**Search among crystals that contain tungsten for a target formation energy**

Among 12 crystals that contain tungsten, a crystal with a formation energy of -0.1541 eV/atom (tolerance 0.0300 eV/atom) is sought. Each candidate is calculated separately with rev-vdW-DF2 in VASP.

The mean nearest-neighbour distance of each candidate, known from earlier calculations, is listed below.

```
candidate   structure  mean nearest-neighbour distance (Å)
Nb2WMoTe8        Pmm2                               2.7470
ReWTe2Se2        P3m1                               2.6032
W2Sn2Te7Se       P3m1                               2.9302
WMoTe4         Pmn2_1                               2.7529
W3MoTe2Se6       Pmm2                               2.5762
W2SeS3          P-6m2                               2.4387
WAsBr              Pm                               2.5830
NbWSe4          P-3m1                               2.5760
WTeSe            Pnma                               2.6082
TaWSe3S          P3m1                               2.5318
Cr3WO12            Pm                               1.6874
NbW3Se7S           Pm                               2.5516
```

Earlier results for crystals that contain tungsten show that those with a larger mean nearest-neighbour distance mostly have a higher formation energy. This guides the choice of candidates.

Starting with NbWSe4, the calculation yields a formation energy of -0.6986 eV/atom. The value is too low. W2Sn2Te7Se, with its larger mean nearest-neighbour distance of 2.9302 Å, is calculated next and yields -0.0214 eV/atom. A straight line through the last two results puts the target at a mean nearest-neighbour distance of about 2.8608 Å. Of the remaining candidates, WMoTe4 (2.7529 Å) comes nearest. It gives -0.1600 eV/atom. This is the crystal that was looked for. No further candidates are examined.